Which of 11 crystals that contain bismuth has a mean nearest-neighbour distance of 3.42 Å, within 0.05 Å, is determined by calculating the mean nearest-neighbour distance for one candidate at a time with PBE in the unnamed plane-wave code.

The table below lists the known mean atomic mass of each candidate.

```
candidate  structure  mean atomic mass (u)
Ba2TaBiO6       Pmm2                    76
Ga2BiSb         P4mm                   118
InBi       CsCl type                   162
ScBiO3           R3m                    60
Ba2NbBiO6       Amm2                    67
CaMnBiAs      I4/mmm                    95
NaBi          P4/mmm                   116
Y2BiO2        I4/mmm                    84
Al4Bi2O9        Pbam                    45
GaIn2BiO6         R3                    60
AgAuPdBi        R-3m                   155
```

For crystals that contain bismuth, earlier results indicate that the mean nearest-neighbour distance is mostly larger where the mean atomic mass is higher. Candidates are chosen accordingly.

The mean nearest-neighbour distance of Al4Bi2O9, taken first, comes out as 1.87 Å. With the result too low, AgAuPdBi is calculated next, as its mean atomic mass of 155 u is higher. The value obtained is 2.94 Å. A higher mean atomic mass is sought because the last value is too low. The candidate InBi (162 u) is taken and gives 3.38 Å. This result is close enough to 3.42 Å, and the crystal is taken as the one sought. In total, three runs were made.